Finding the strain along [010] under uniaxial stress at which NiPtSiGe (P2_1/m) reaches a set mean nearest-neighbour distance

I want the strain along [010] under uniaxial stress that brings the mean nearest-neighbour distance of NiPtSiGe (P2_1/m) to 2.376 Å, within 0.001 Å, and I find it through PET-MAD-S 1.6 calculations in UPET. The available settings are -1.5, 0, +1.5 and +3 %. I cannot run the calculation at any other value.

The first run, at -1.5 %, gives 2.369 Å.

So far the result has been too low. Stretching a crystal usually moves its atoms apart, which is why I chose +1.5 % for the next run. The result was 2.376 Å.

The value is within the tolerance, which completes the search in two runs.